We look for the share of Mn replaced by Ni at which MnPdGe (P-62m) has a volume per atom of 13.97 Å³, within 0.05 Å³. The runs use PBEsol in VASP. We can only run the calculations at 0, 33.3, 66.7 and 100 %.

Starting at 0 % yields 14.25 Å³. After a first run at the end of the range that came out too high, only one direction is left. 33.3 % gives 13.96 Å³. This lies within the tolerance of the target. The search took two runs. Exactly 13.97 Å³ would need about 32.2 %, by interpolation between runs.